Question: at which biaxial strain in the (10-10) plane does the mean nearest-neighbour distance of Si3Ge (P3m1) reach 2.375 Å, within 0.002 Å? Answered by calculations with SevenNet-0 in SevenNet 0.13.0. Only the settings -2, -1, 0, +1 and +2 % are available for calculation.

At −2 %, the first run gives 2.361 Å.

The value is too low. Given that stretching a crystal usually moves its atoms apart, the appropriate next setting is −1 %. The run with −1 % gives 2.374 Å. The result lies within the tolerance around the target 2.375 Å. The search stops after two runs.